### Finding the share of Mg replaced by Cd at which SrMg2BiSb (P3m1) reaches a wanted lattice parameter a

Using UPET 0.3.1 with PET-OMat-S, we search for the share of Mg replaced by Cd at which the lattice parameter a of SrMg2BiSb (P3m1) equals 8.44 Å, allowing 0.01 Å. Runs can be performed at 0, 25, 50, 75 and 100 %, but not at any intermediate setting.

At 25 %, the first result is 8.34 Å.
That is below the target. A second run, at 50 %, gives 8.36 Å and shows the direction.
Going further in the same direction, to 75 %, yields 8.39 Å.
The trend is right but the step was too short, so we run at 100 % and get 8.44 Å.
This matches the target of 8.44 Å within the tolerance, so the search ends.